We require a crystal, from 14 crystals that contain tantalum, whose formation energy is -2.1354 eV/atom (tolerance 0.1000 eV/atom). Each candidate is calculated in turn with VASP 6.6.1 at the PBEsol level.

Values of mean nearest-neighbour distance from earlier calculations are available for all candidates and are given here.

| candidate | structure | mean nearest-neighbour distance (Å) |
|---|---|---|
| Ti2TaAl6 | C222 | 2.704 |
| Zr2TaVSi4 | Pmm2 | 2.632 |
| Li2TaAsO6 | R-3 | 1.879 |
| Ti2TaC3 | P-3m1 | 2.169 |
| Ta3NbCo8 | P3m1 | 2.471 |
| Ta2Nb | CdI2 type | 2.822 |
| TaVO5 | Cm | 1.793 |
| Ta2GeSnO8 | P-4m2 | 2.054 |
| BaTaSe2 | P-6m2 | 2.742 |
| LiTaSiO5 | C2/c | 1.746 |
| TiTaN2 | P-3m1 | 2.164 |
| TaCo3 | Cu3Au type | 2.537 |
| TaMo3N4 | P2/m | 2.170 |
| Ti2TaNbSi4 | Pmm2 | 2.585 |

Among crystals that contain tantalum, a larger mean nearest-neighbour distance has generally gone with a higher formation energy in earlier results, and the search is steered accordingly.

Starting with Ta2Nb, the formation energy comes out at -0.0037 eV/atom. The value exceeds the target. We therefore moved to Ta2GeSnO8, whose mean nearest-neighbour distance is smaller at 2.054 Å, and obtained -2.1450 eV/atom. That matches the target of -2.1354 eV/atom, so this is the crystal being looked for.